## Finding a crystal with a specified electron affinity among films that contain lanthanum

Among 10 films that contain lanthanum, one with an electron affinity of 2.3 eV (within 0.1 eV) is sought. Candidates are calculated one after the other with PBE in the unnamed code.

Earlier calculations provide mean nearest-neighbour distance for all candidates, as summarised below.

| candidate | crystal structure | film | mean nearest-neighbour distance (Å) |
|---|---|---|---|
| NaLaSeO(11-20) | R3m | 12.0 Å | 2.460 |
| Na5La3Lu2O10(110) | – | 8 Å, Lu at the surface | 2.233 |
| Na5La3Dy2O10(110) | – | 8 Å, Dy at the surface | 2.254 |
| La2NiSnO6(010) | P2_1/c | 5.8 Å | 2.080 |
| Na5La3Sm2O10(110) | – | 8 Å, Sm at the surface | 2.276 |
| LiLa2RuO6(010) | P2_1/c | 5.8 Å | 1.994 |
| LaAgO2(11-20) | P6_3/mmc | 9.6 Å | 2.116 |
| LaB5C(110) | P4mm | 5.9 Å | 1.806 |
| LaInCu2O4(010) | C2/m | 3.6 Å | 1.902 |
| LaY4N5(11-20) | R-3m | 7.0 Å | 2.237 |

The choice was guided by a trend seen in earlier results for films that contain lanthanum: a larger mean nearest-neighbour distance mostly comes with a smaller electron affinity.

Starting with LiLa2RuO6(010), a value of 4.2 eV is found. As the result is above the target, NaLaSeO(11-20) was chosen next for its larger mean nearest-neighbour distance (2.460 Å). This gives 2.3 eV. This crystal meets the tolerance and is the one that was looked for.